The question here is at which biaxial strain in the (001) plane the product of resistivity and mean free path of TiH2 (fluorite) reaches 17.098 ×10⁻¹⁶ Ω m², within 0.400 ×10⁻¹⁶ Ω m². I answered it with r2SCAN calculations in the unnamed code. I could run the calculations only at the following settings: -4.5, -3, -1.5 and 0 %.

At 0 %, the first calculation yielded 10.827 ×10⁻¹⁶ Ω m². At the extreme setting used first, the result came out too low. This left settings on one side only, and the following run, at -1.5 %, gave 13.863 ×10⁻¹⁶ Ω m². From a straight line through the previous two runs, I estimated about -3.1 %. The nearest setting available was -3 %, where the value came out as 17.110 ×10⁻¹⁶ Ω m². With this value inside the tolerance, I ended the search, having made three runs.